The target is an electron affinity of 2.89 eV, with a tolerance of 0.08 eV, and the candidates are 10 films that contain silicon. Their electron affinity is calculated one by one with r2SCAN in GPAW. Earlier calculations provide the band gap of each candidate, and the table below summarises them.

```
candidate       crystal structure                               film  band gap (eV)
Si3Ge(010)                 Pmc2_1                   13.4 Å, H-capped            0.9
Si2Ge3Sn(100)               I-4m2                    8.1 Å, H-capped            1.1
SiSn(11-20)              wurtzite                    4.2 Å, H-capped            3.0
Si5Ge(100)                   Imm2                    3.9 Å, H-capped            2.3
Si2Ge2Cl(0001)                  –  13 Å, H-capped, Cl at the surface            0.7
SiGe2(100)                   C2/m                   17.8 Å, H-capped            1.0
SiC(11-20)               wurtzite                    4.6 Å, H-capped            4.1
HfSiC2(11-20)                 R3m                              5.0 Å            0.2
Al2Si2O7(001)                C2/c                              4.4 Å            4.5
Rb2SiF6(110)                Fm-3m                              9.1 Å            7.6
```

For films that contain silicon, it is known from earlier results that the band gap and the electron affinity mostly move in opposite directions: those with a larger band gap tend to have a smaller electron affinity. This served as a guide in choosing. The search begins with HfSiC2(11-20), for which the calculation gives 3.54 eV. With the result too high, Si2Ge3Sn(100) is chosen next for its larger band gap of 1.1 eV. It gives 3.40 eV. A linear estimate from the two most recent results places the target near a band gap of 4.4 eV. Among the crystals left, Al2Si2O7(001), with 4.5 eV, is closest and yields 1.93 eV. By a linear estimate from the last two runs, the target lies at a band gap of about 2.3 eV. The calculation for the nearest remaining candidate, Si5Ge(100) with 2.3 eV, gives 2.86 eV. This crystal therefore meets the target of 2.89 eV, and no further candidates need to be examined.